For BaCaSeO (P4/mmm), the pressure is adjusted until the calculated lattice parameter c lies within 0.01 Å of 6.16 Å. All runs use CHGNet 0.3.0 in the chgnet package. Only the settings 0, 1.5, 3 and 4.5 GPa can be computed.

The search begins at 0 GPa, where the value obtained is 6.22 Å. The setting 1.5 GPa is chosen next, since the value so far is too high and pressure usually shortens the lattice parameters. The calculation at 1.5 GPa gives 6.16 Å. With this result the target of 6.16 Å is reached within the tolerance, and the search stops.